The pressure at which the lattice parameter c of AlCoAg2 (P3m1) reaches 8.40 Å, within 0.01 Å, is sought. It is determined by calculations with PBEsol in GPAW. Runs are limited to the following settings: 0, 5, 10 and 15 GPa.

Starting at 0 GPa, the calculation yields 8.59 Å. So far the value is too high. It is known that pressure usually shortens the lattice parameters, and the search is therefore moved to 5 GPa, where 8.49 Å results. The last two runs, joined by a straight line, put the target at roughly 9.5 GPa. The run is made at 10 GPa, the nearest available setting, and gives 8.40 Å. The result agrees with the target, 8.40 Å, to within the tolerance. The search is therefore stopped.